### Adjustment of the pressure for a chosen lattice parameter c of Cs2Pb2Br3Cl3 (P-4m2)

At what pressure does the lattice parameter c of Cs2Pb2Br3Cl3 (P-4m2) come to 11.137 Å, within 0.020 Å? Calculations with PET-MAD-S 1.6 in UPET 0.3.1 provide the answer. Only a fixed set of settings could be run, namely 0, 1, 2 and 4 GPa.

A first run at 2 GPa resulted in 11.321 Å.

The last result was too high, and because pressure usually shortens the lattice parameters, the following run used 4 GPa. It returned 11.143 Å. This falls within the tolerance, and the search was complete.